## Finding the thickness of a hydrogen-capped film with (001) faces that gives Si (diamond) a chosen ionisation energy

The ionisation energy of Si (diamond) is to reach 5.79 eV within 0.03 eV. The thickness of a hydrogen-capped film with (001) faces needed is found by calculations with HSE06@PBE in GPAW 26.7.0. Structures were relaxed beforehand with r2SCAN. The available settings are limited to 4.1, 5.4, 6.8 and 8.2 Å.

The first run, at 6.8 Å, gives 5.71 eV. The value is too low, and the direction is not yet known. A second run at 5.4 Å gives 5.78 eV. That matches 5.79 eV within tolerance, and the search stops here, after two runs.